I want to find, among 15 crystals that contain phosphorus, one with a density of states near the Fermi level of 0.61 states/eV per atom within 0.02 states/eV per atom. Each candidate is calculated separately with PBE in GPAW 26.7.0. The geometries come from a prior relaxation with PBE+D3(BJ). I use the known mean atomic mass of the candidates, given in the following table.

| candidate | structure | mean atomic mass (u) |
|---|---|---|
| PtP2 | P-3m1 | 85.7 |
| Hg2PCl | P3m1 | 116.9 |
| HfSnP2Br2 | Pm | 86.5 |
| ScNbP2Cl2 | P-6m2 | 45.1 |
| Ti2As3P2I3 | Cm | 76.3 |
| MgCuPCl | R3m | 38.6 |
| HfSnP2I2 | Pm | 102.2 |
| WMoP2Br2 | P-6m2 | 83.6 |
| MgMnPCl | R3m | 36.4 |
| NbInP2I2 | P2/m | 87.2 |
| VInP2Br2 | P-6m2 | 64.6 |
| CaNiPI | R3m | 64.2 |
| NbBiP2I2 | P2/m | 102.9 |
| Hf2P3I3 | Pm | 103.8 |
| MoPF | P-6m2 | 48.6 |

I choose using a trend from earlier results for crystals that contain phosphorus: where the mean atomic mass is higher, the density of states near the Fermi level is mostly lower.

I begin with ScNbP2Cl2 and get a density of states near the Fermi level of 0.57 states/eV per atom. Since that falls short, I pick MgCuPCl, with the lower mean atomic mass of 38.6 u. Its result is 0.26 states/eV per atom. The result for MgCuPCl moved away from the target, against the rule of thumb. So the mean atomic mass is not all that counts, and I continue the search. Since that falls short, I pick MgMnPCl, with the lower mean atomic mass of 36.4 u. Its result is 0.61 states/eV per atom. This is the crystal I was looking for, found after three runs.